Search over biaxial strain in the (0001) plane for a target volume per atom of Pd6Si2Ge (P-6)

Goal: a volume per atom of 14.888 Å³ (tolerance 0.020 Å³) for Pd6Si2Ge (P-6), by adjusting the biaxial strain in the (0001) plane. Method: PBE in VASP. Calculations can be carried out at -3, -1.5, 0, +1.5 and +3 % and at no other setting.

The first run, at −1.5 %, gave 14.678 Å³.

The value so far is too low. Since stretching a crystal usually gives it more volume, I moved to +1.5 %, which gave 14.837 Å³.

A straight line through the last two runs reaches the target at about +2.5 %. The nearest available setting is +3 %, which gave 14.885 Å³.

The result lies within the tolerance of the target, so no further runs are needed.